## Search over pressure for a wanted density of TaSe2 (P6_3/mmc)

This workflow looks for the pressure that brings the density of TaSe2 (P6_3/mmc) to 9.065 g/cm³, allowing a deviation of 0.030 g/cm³, and answers the question with PBE+D3(BJ) calculations in VASP. Calculations are limited to a fixed set of settings, namely 0, 1, 2 and 4 GPa.

A first calculation at 0 GPa yields 8.725 g/cm³.

It is known that pressure raises the density. With the value so far too low, the workflow continues on the side this indicates and calculates 2 GPa, which yields 9.077 g/cm³.

With this, the target of 9.065 g/cm³ is met within the tolerance, and no further runs are needed.